Search for a target ionisation energy among films that contain oxygen

Among 12 films that contain oxygen, a crystal is sought whose ionisation energy equals 5.866 eV, within 0.100 eV. Each candidate is calculated in turn with LDA in GPAW 26.7.0. Values of the band gap, taken from earlier calculations, are shown for every candidate in the table.

\begin{tabular}{lrrr}
\hline
candidate & crystal structure & film & band gap (eV) \\
\hline
MgSiO3(001) & Pnma & 7.1 Å & 3.469 \\
AlInCu2O4(010) & C2/m & 6.0 Å & 0.541 \\
Ba2SnO4(001) & I4/mmm & 13.2 Å & 2.675 \\
ZrSiO4(110) & I4\_1/amd & 9.3 Å & 4.381 \\
Mg4CdO5(010) & Immm & 6.5 Å & 2.279 \\
KScO2(11-20) & R-3m & 4.8 Å & 2.311 \\
Ta2O5(010) & Cmmm & 12.9 Å & 0.861 \\
ZnCdO2(11-20) & R3m & 10.0 Å & 0.654 \\
Sr2TiSnO6(100) & I4/m & 5.5 Å & 3.125 \\
NaCNO(11-20) & R3m & 3.5 Å & 4.948 \\
AlGaO3(100) & C2/m & 11.5 Å & 3.240 \\
Si6SbN5O3(110) & – & 14 Å, Sb at the surface & 0.656 \\
\hline
\end{tabular}

For films that contain oxygen, earlier results indicate that the ionisation energy is mostly higher where the band gap is larger. This trend guides the choice.

1. As a starting point, ZrSiO4(110) is calculated, giving an ionisation energy of 8.103 eV.
2. A smaller band gap is needed after this high result, and Mg4CdO5(010), at 2.279 eV, is calculated next, giving 5.285 eV.
3. A straight line through the last two results places the target at a band gap of about 2.712 eV. Of the remaining candidates, Ba2SnO4(001) comes closest (2.675 eV), and it gives 4.072 eV.
4. The result for Ba2SnO4(001) moved away from the target, against the rule of thumb, so the band gap is not all that determines the outcome. The search continues. A larger band gap is needed after this low result, and MgSiO3(001), at 3.469 eV, is calculated next, giving 6.981 eV.
5. According to a linear estimate from the last two results, the target corresponds to a band gap of about 3.165 eV. The nearest remaining candidate is Sr2TiSnO6(100), at 3.125 eV, which yields 5.822 eV.

With this value inside the tolerance, the search is complete after five runs.